This section describes a search for the biaxial strain in the (0001) plane at which the calculated density of SiGe3 (P3m1) equals 4.496 g/cm³ within 0.010 g/cm³. All runs used PBEsol as implemented in GPAW. Runs are available at -1.5, -0.75, 0, +0.75 and +1.5 % and at no other settings.

At 0 %, the calculated value is 4.612 g/cm³. The current value is too high. As stretching a crystal usually lowers its density, the appropriate next setting is +0.75 %, and this yields 4.556 g/cm³. A straight line through the last two runs reaches the target at about +1.55 %. The nearest available setting is +1.5 %, which gives 4.502 g/cm³. As this falls within the tolerance, the search stops, having taken three runs in total.